# Searching over the biaxial strain in the (11-20) plane for a target strain normal to the plane in In2BSb3 (P-3m1)

Here the aim is to adjust the biaxial strain in the (11-20) plane until the strain normal to the plane of In2BSb3 (P-3m1) comes within 0.10 % of 1.48 %. Each run is a calculation with PBEsol in the unnamed plane-wave code. The calculations can be carried out only at the following settings: -2, -1, +1 and +2 %.

At +1 %, the calculated value is -0.75 %. Our result is too low, and we use what is known to decide the next step. As a crystal that is stretched in a plane usually gets thinner across it, the appropriate setting is -2 %. With it we obtain 1.43 %. The value agrees with the target of 1.48 % within the tolerance, which concludes the search after two runs.